**Finding the biaxial strain in the (110) plane that gives Ni3Si (Cu3Au type) a target volume per atom**

The goal is the biaxial strain in the (110) plane that brings the volume per atom of Ni3Si (Cu3Au type) to 10.19 Å³, within 0.03 Å³. We calculate with r2SCAN in GPAW 26.7.0. A run is possible at -2, -1, 0, +1 and +2 %, and at no setting in between or beyond.

Starting at 0 %, the calculation gives 10.45 Å³. Because the value is too high and stretching a crystal usually gives it more volume, the search chooses −2 % next. That run returns 10.20 Å³. That meets the target: at −2 %, the result is 10.20 Å³.